For AlP (wurtzite), the aim is to find the shear strain between [11-20] and [0001] at which the mean nearest-neighbour distance comes to 2.3747 Å, within 0.0004 Å, using MACE-MPA-0 calculations in MACE 0.3.16. Only the settings 0, +1.12, +2.25 and +3.38 % were available for the runs.

A first run is made at +3.38 % and gives 2.3723 Å. Because the opening run already used the outermost setting and came out too low, the search could move in one direction only. The next run used +2.25 %, with the result 2.3749 Å. This is within the tolerance, so the search ends here. By interpolation between the runs, the exact value of 2.3747 Å corresponds to about +2.34 %.